## Finding the strain along [0001] under uniaxial stress at which CoCu2Pd3Sn6 (P-3m1) attains a chosen volume per atom

This section concerns the strain along [0001] under uniaxial stress needed for the volume per atom of CoCu2Pd3Sn6 (P-3m1) to reach 18.847 Å³, within a tolerance of 0.010 Å³. I ran r2SCAN calculations in the unnamed plane-wave code at successive settings. Calculations can be carried out only at the following settings: -3, -2, -1 and 0 %.

I started the search at 0 %, which gave 19.001 Å³. Given that stretching a crystal usually gives it more volume, and that the value so far was too high, the appropriate next setting was −1 %. At this setting I found 18.948 Å³.

The last two runs, joined by a straight line, point to about −2.9 %. At −3 %, the closest available setting, I obtained 18.809 Å³. From a linear estimate through the last two points, the target should lie at roughly −2.5 %. I chose −2 % as the nearest available setting, which gave 18.881 Å³. No available setting reached the target. The neighbouring settings −3 % and −2 % gave results on either side of 18.847 Å³, but neither fell within the tolerance. The closer of the two was −2 %, with 18.881 Å³, and a linear interpolation between them places the target at about −2.5 %.

The table below lists all the runs described above in the order in which I carried them out.

| strain (%) | volume per atom (Å³) |
|---|---|
| 0 | 19.001 |
| −1 | 18.948 |
| −3 | 18.809 |
| −2 | 18.881 |